This section follows a search through 12 crystals of space group C2 for a minimum direct gap of 0.7 eV, with a tolerance of 0.1 eV, where each candidate was calculated in turn with PBEsol in GPAW.

Previous calculations supply the formation energy for all candidates, listed in the table that follows.

| candidate | formation energy (eV/atom) |
|---|---|
| ZnGa2Te2Se2 | −0.4629 |
| Si3SO8 | −2.1876 |
| BiSbS3 | −0.2664 |
| BaLaBiH8 | −0.1506 |
| BPO4 | −2.0908 |
| HfSn3Se2S6 | −0.6505 |
| AlGaCdTe2S2 | −0.5767 |
| Si5Ge2C3 | 0.1342 |
| MgIn2Se2S2 | −0.7661 |
| LiAgP2S6 | −0.3911 |
| BaLaBiCl8 | −1.9804 |
| SnCO4 | −1.1340 |

For crystals of space group C2, previous results indicate that the minimum direct gap is mostly smaller when the formation energy is higher, and the search made use of this.

Starting with HfSn3Se2S6, the calculation yields 0.2 eV. The value is too low, which points to a crystal with a lower formation energy, and SnCO4, whose formation energy is −1.1340 eV/atom, yields 1.9 eV. A straight line through the last two results puts the target at a formation energy of about −0.7927 eV/atom. Of the candidates left, MgIn2Se2S2 comes nearest, at −0.7661 eV/atom, and it gives 1.5 eV. No untried candidate lies in the range where the search now points. The results so far, read together with the guiding rule, indicate a formation energy between −0.7661 eV/atom and −0.6505 eV/atom for the wanted crystal, and every candidate not yet computed lies outside it. The search therefore concludes here, with HfSn3Se2S6 at 0.2 eV as the closest result.